## Screening films that contain yttrium by electron affinity

Here the question is which of 9 films that contain yttrium has an electron affinity of 1.8 eV, within 0.1 eV. To answer it, I calculate the electron affinity with PBE in the unnamed code, one crystal at a time. For each candidate, the band gap is known from earlier calculations and is given here.

| candidate | crystal structure | film | band gap (eV) |
|---|---|---|---|
| Y2Ni2BiSb(11-20) | R3m | 4.5 Å | 0.333 |
| Y2ScInN4(100) | I-4m2 | 9.6 Å | 1.101 |
| Y2Sc3AlN6(010) | C2/m | 14.6 Å | 0.494 |
| YScIn2N4(11-20) | – | 7 Å, Y at the surface | 1.157 |
| YGaIn2N4(010) | Cm | 8.9 Å | 0.623 |
| GdYSb2(11-20) | R-3m | 4.4 Å | 0.544 |
| Y2O3(0001) | R-3c | 5.1 Å | 2.029 |
| YSc3Ga2In3N9(010) | – | 7 Å, Ga at the surface | 0.404 |
| YScInN3(010) | Imm2 | 9.5 Å | 1.277 |

Earlier results on films that contain yttrium link a larger band gap to a smaller electron affinity in most cases, and I rely on that when picking candidates. My first calculation is for YScIn2N4(11-20), and it gives 3.0 eV. Since the value is too high, I choose a crystal with a larger band gap, namely Y2O3(0001) at 2.029 eV. Its result is 1.3 eV. Since the value is too low, I choose a crystal with a smaller band gap, namely YScInN3(010) at 1.277 eV. Its result is 2.6 eV. If the results so far and the search rule are right, the wanted crystal has a band gap between 1.277 eV and 2.029 eV. I find no untried candidate in that range, so I end the search here. The closest I got was Y2O3(0001), at 1.3 eV, against a target of 1.8 eV.